The task: among 14 crystals that contain germanium, find a crystal with a maximum zone-centre phonon frequency without LO shift of 169.4 cm⁻¹, within 30.0 cm⁻¹. MACE 0.3.16 with MACE-MPA-0 calculates one candidate after another. The table below lists the mean nearest-neighbour distance of every candidate, taken from earlier calculations.

| candidate | structure | mean nearest-neighbour distance (Å) |
|---|---|---|
| TiSi2GeO8 | Imm2 | 1.80 |
| Pt4GeSn | P-6m2 | 2.66 |
| TiIrRuGe | P4mm | 2.62 |
| TiCoSi2Ge2 | R3m | 2.40 |
| ZrSi4Ge5 | R3m | 2.43 |
| Pd4SiGe3 | Pm | 2.50 |
| Sc2SiGeO7 | Cm | 1.76 |
| MgCoGeO4 | Imma | 1.96 |
| InGe2Sb3Se8 | C222 | 2.81 |
| Mg2ZrGeO6 | R3 | 1.98 |
| ZnGa2GeO6 | I4/m | 1.90 |
| Ni2Si3Ge | Pn-3m | 2.40 |
| GeSnSeS | P4/mmm | 2.85 |
| ZrCoGe2 | P4/nmm | 2.57 |

The choice follows a trend from earlier results for crystals that contain germanium: those with a larger mean nearest-neighbour distance mostly have a lower maximum zone-centre phonon frequency without LO shift.

Starting with TiIrRuGe, we find a maximum zone-centre phonon frequency without LO shift of 260.5 cm⁻¹. This is too high, so the next candidate has a larger mean nearest-neighbour distance: Pt4GeSn, with 2.66 Å. It gives 184.1 cm⁻¹. The crystal thus fulfils the condition, and the search ends after two runs.